To find the biaxial strain in the (010) plane that gives AlAgPt2Mo12 (P2/m) a mean nearest-neighbour distance of 2.5761 Å within 0.0020 Å, I ran a series of EAM calculations with LAMMPS. Only a fixed set of settings could be run, namely -3, -2, -1 and 0 %.

The first run, at -1 %, gave 2.5902 Å. It is known that stretching a crystal usually moves its atoms apart. Because the current value was too high, this pointed to -2 % as the next setting, and the run there gave 2.5748 Å. With this value inside the tolerance, I ended the search, having made two runs. An interpolation between the runs places the exact value of 2.5761 Å at about -1.92 %.